The aim here is to find the share of Cl replaced by Br that gives Cs2TeCl6 (Fm-3m) a lattice parameter a of 10.938 Å, within 0.020 Å. All runs use PBEsol, in CP2K. Values can be obtained at 0, 16.7, 50, 83.3 and 100 %, but not in between.

At 0 %, the first run gives 10.494 Å. The opening run used the extreme setting at one end. Its result was too low. So the search moves inward to 50 %. This gives 10.737 Å.

The direction was right, but the step was too small. A run further on, at 100 %, gives 10.933 Å. That is within the tolerance, so no further run is needed.